We look for a band gap of 0.91 eV, to within 0.07 eV, among 15 films that contain mercury, calculating the candidates one by one with PBEsol in VASP. For each candidate, the mean nearest-neighbour distance is available from previous calculations and is listed below.

| candidate | crystal structure | film | mean nearest-neighbour distance (Å) |
|---|---|---|---|
| Mg3Hg2SeS4(11-20) | R3m | 6.2 Å | 2.44 |
| LaHg2(11-20) | P6/mmm | 5.0 Å | 3.13 |
| Ca2ZnHg(110) | – | 10 Å, Zn at the surface | 3.08 |
| Ti2HgSn(110) | – | 7 Å, Hg at the surface | 2.84 |
| HgZnTe2(11-20) | P3m1 | 6.7 Å | 2.64 |
| HgS(110) | zinc blende | 10.4 Å | 2.50 |
| MgHg2Te3(100) | I-4m2 | 9.2 Å | 2.76 |
| Hg2SeS(010) | Cm | 8.5 Å | 2.52 |
| LiZn2Hg(0001) | – | 7 Å, Zn at the surface | 2.77 |
| Mg2Cd2HgS5(11-20) | R3m | 6.1 Å | 2.43 |
| CsHgSe(001) | – | 7 Å, Cs at the surface | 2.96 |
| ZnHg2Te2S(010) | Imm2 | 6.6 Å | 2.58 |
| In10Au2Hg3(100) | – | 9 Å, Au at the surface | 2.95 |
| BaSrHgAs2(11-20) | P3m1 | 9.2 Å | 2.84 |
| HgCdTe2(110) | Pmc2_1 | 4.0 Å | 2.75 |

Within films that contain mercury, earlier results show the mean nearest-neighbour distances and band gaps mostly moving in opposite directions, with a larger mean nearest-neighbour distance usually meaning a smaller band gap. This is what guides our choice.

Our first choice is ZnHg2Te2S(010). Its band gap is 0.54 eV.

To bring the result up, we choose Mg3Hg2SeS4(11-20), whose mean nearest-neighbour distance is smaller at 2.44 Å. The calculation gives 1.72 eV.

The straight line through the last two results meets the target at a mean nearest-neighbour distance of about 2.54 Å, so Hg2SeS(010), with 2.52 Å, comes next. It gives 0.90 eV.

Its value matches the target of 0.91 eV within the tolerance, so this is the crystal the search was meant to find.